This section follows a search for the pressure at which the band gap of FeS2 (Pa-3) equals 1.286 eV within 0.008 eV, using GLLB-SC in GPAW 26.7.0. The crystal structures used here had been relaxed beforehand with PBEsol. We cannot choose the setting freely, because runs are possible only at 0, 5, 10, 15 and 20 GPa.

At 0 GPa, the starting point, the result is 1.448 eV. Since the first run, made at the end of the range, gave a value that was too high, every setting that could lower it lies on the same side. We take 10 GPa next and find 1.365 eV. From a straight line through the two latest points, the target should lie near 19.5 GPa. The closest setting available, 20 GPa, yields 1.290 eV. With this value inside the tolerance, the search is complete after three runs.